Here the question is at which biaxial strain in the (001) plane the strain normal to the plane of Cs2PdI6 (I4/mmm) comes to 0.14 % (within 0.02 %). Calculations with WC in GPAW 26.7.0 provide the answer. Runs are available at -1, -0.5, +0.5 and +1 % and at no other settings.

Beginning at +0.5 %, we find −0.10 %. The value so far is too low. Since a crystal that is stretched in a plane usually gets thinner across it, the next run moved to −0.5 %, which gave 0.09 %. The result moved toward the target without reaching it, so the next run goes further, to −1 %. It yields 0.18 %. The target of 0.14 % is bracketed by the results for −1 % and −0.5 %, adjacent settings, but both miss the tolerance. The best available choice is −1 %, giving 0.18 %. Drawing a straight line between the two results, the target would be reached at about −0.78 %.